# In search of the right biaxial strain in the (001) plane: the volume per atom of Zr2Ni (I4/mcm)

The aim here is to find the biaxial strain in the (001) plane at which Zr2Ni (I4/mcm) attains a volume per atom of 18.449 Å³, to within 0.030 Å³. The answer comes from calculations with MACE-MPA-0, run in MACE. Calculations are available only at the following settings: -1.6, -0.8, 0, +0.8 and +1.6 %.

Starting at 0 % gives a value of 18.705 Å³. It is well established that stretching a crystal usually gives it more volume. As the current result was too high, the setting −1.6 % was the sensible next choice, and it returned 18.437 Å³. With this result inside the tolerance, the search is complete after two runs.